Exercise: which of 9 crystals of space group R-3m has a transverse speed of sound of 4.956 km/s, within 0.060 km/s? The transverse speed of sound is calculated with PET-MAD-S 1.6 in UPET, one candidate at a time. Start with what is known. Earlier calculations give the following mean nearest-neighbour distances for the candidates.

| candidate | mean nearest-neighbour distance (Å) |
|---|---|
| Li4IN | 2.1605 |
| CuAuSn | 2.6155 |
| Sb | 2.9155 |
| Al2Ga5N7 | 2.0786 |
| Ca3La3Pb2 | 3.5552 |
| TaVSi2 | 2.4679 |
| ZnGeTe2 | 2.9026 |
| CsRbCl2 | 3.3648 |
| Ta2Nb3P5 | 2.4880 |

To choose, we look at earlier results for crystals of space group R-3m. There, a lower transverse speed of sound mostly goes with a larger mean nearest-neighbour distance.

Start with CuAuSn. Its transverse speed of sound is 1.286 km/s. This is too low. So we pick a crystal with a smaller mean nearest-neighbour distance: Al2Ga5N7, with 2.0786 Å. It gives 4.975 km/s. This crystal meets the target of 4.956 km/s. We stop after two runs.